I looked for the strain along [100] under uniaxial stress at which BaSrTi2O6 (I4mm) has a volume per atom of 11.90 Å³, allowing 0.01 Å³ either way, using PET-OMAD-S+D3(BJ) in UPET. The calculations can only be carried out at -2, -1, 0 and +1 %, so the answer is limited to these settings.

A first run at 0 % gave a value of 11.95 Å³. With the result too high, I relied on the fact that stretching a crystal usually gives it more volume. That points towards -2 %, which gave 11.85 Å³.

The last two runs, joined by a straight line, suggest about -1.0 %. At -1 %, the nearest setting available, the result was 11.90 Å³. As this is within the tolerance, no further runs were needed. The search took three runs in total.

All runs referred to so far appear in the table below, in the sequence in which they were performed.

<table>
<tr><th>strain (%)</th><th>volume per atom (Å³)</th></tr>
<tr><td>0</td><td>11.95</td></tr>
<tr><td>-2</td><td>11.85</td></tr>
<tr><td>-1</td><td>11.90</td></tr>
</table>